The task is to find the pressure at which HfTi2O6 (C222) has a volume per atom of 21.183 Å³. A deviation of 0.060 Å³ is allowed. Each run is a calculation with PBE, done in Quantum ESPRESSO 7.5. A calculation is possible at 0, 1, 2 and 4 GPa, but at no other setting.

Start with 0 GPa. The calculation returns 21.714 Å³. The value so far is too high. We know that pressure lowers the volume per atom. So the next setting is 2 GPa, on the side this points to. It gives 21.146 Å³. This is within the tolerance, so the search ends.